The question was at which pressure the band gap of LaYIn2O6 (P3m1) would reach 3.22 eV, within 0.01 eV. Calculations with mBJ in VASP were used to answer it. All structures used here had first been relaxed with r2SCAN. Calculations could be performed at 0, 3, 6 and 9 GPa, and at these settings alone.

At 0 GPa, the first calculation yielded 3.04 eV.

The opening run sat at the limit of the available settings and fell short of the target. With every remaining setting lying on one side, 3 GPa followed and gave 3.14 eV.

The last two runs, joined by a straight line, pointed to about 5.4 GPa. The next run was therefore made at 6 GPa, the nearest setting available, and gave 3.22 eV.

Since the value was within the tolerance, the search concluded, having required three runs in all.